## The bulk modulus across crystals that contain mercury: locating a target value

Which of 14 crystals that contain mercury has a bulk modulus of 58.0 GPa (tolerance 1.0 GPa)? Candidates are evaluated sequentially with Stillinger-Weber in LAMMPS 22 Jul 2025.

From earlier calculations, the candidates have the following volumes per atom:

```
candidate,structure,volume per atom (Å³)
CdHg2Se3,Cmc2_1,28.0
Zn2CdHgTe2Se2,Pc,28.1
Zn3HgSe4,P-43m,24.0
Cd3HgSeS3,Pm,25.6
HgCdTe2,R3m,33.8
Hg4TeSe3,Cm,29.5
CdHg3Te3Se,Pmm2,32.2
Hg4Te3S,P-43m,31.3
Zn3Hg3TeS5,P3m1,23.8
Zn3HgTe3Se,Cm,28.2
ZnHg2S3,Imm2,23.2
ZnHgSeS,Pmm2,23.9
ZnCd4HgS6,Cm,24.0
Zn2Cd3Hg3Se8,Cmm2,26.6
```

Earlier results for crystals that contain mercury show that a larger volume per atom mostly accompanies a lower bulk modulus. This trend guides the choice of candidates. Initial candidate: Zn3HgSe4, with 67.5 GPa. Since the result is too high, the next candidate has a larger volume per atom. Zn2Cd3Hg3Se8, with 26.6 Å³, gives 56.5 GPa. Linear estimate: volume per atom of about 26.2 Å³. Among the remaining candidates, Cd3HgSeS3 (25.6 Å³) is nearest and yields 60.8 GPa. The search ends without a match. Based on the results so far and the rule guiding the search, the sought crystal should have a volume per atom between 25.6 Å³ and 26.6 Å³, but none of the untried candidates falls in this range. The closest result is that of Zn2Cd3Hg3Se8, with 56.5 GPa.